The aim here is to find the biaxial strain in the (001) plane at which BaS (rock salt) has a minimum direct gap of 2.117 eV, give or take 0.003 eV. Each run uses PBEsol in Quantum ESPRESSO. The available settings are limited to -2, -1, 0, +1 and +2 %.

The first run, at 0 %, gives 2.100 eV.

The value is too low so far. One run is not enough to tell which direction helps, so we try +2 % next, which gives 2.116 eV.

That is within tolerance of the target, so the search stops here after two runs.